## Selecting one of the crystals that contain sulfur by its density

With PBE+D3(BJ) in VASP 6.6.1, 9 crystals that contain sulfur are calculated one at a time until a density within 0.09 g/cm³ of 5.94 g/cm³ is found.

The candidates with their known mean atomic mass are as follows.

```
candidate    structure  mean atomic mass (u)
RuS2              Pa-3                 55.06
ZrV2Se5S          P3m1                 68.89
Pt2Re2SeS7        P3m1                 88.83
TaWSeS3             Pm                 89.99
ReMo2SnS8        P-6m2                 62.78
Nb4Te3Se2S3         Pm                 84.05
Pd3P2S8          P-3m1                 49.05
VWSe3S            P3m1                 83.96
WSnS4               Cm                 71.80
```

Within crystals that contain sulfur, the mean atomic mass and the density have so far tended to rise together, those with a higher mean atomic mass mostly having a higher density. This informs the selection. The search starts with VWSe3S, which gives 7.38 g/cm³. Above target. Next: ZrV2Se5S, lower mean atomic mass (68.89 u). Result: 5.67 g/cm³. On a linear estimate the target corresponds to a mean atomic mass of about 71.27 u. Among those left, WSnS4 lies closest with 71.80 u. Its result is 5.93 g/cm³. This crystal meets the target of 5.94 g/cm³, which concludes the search after three runs.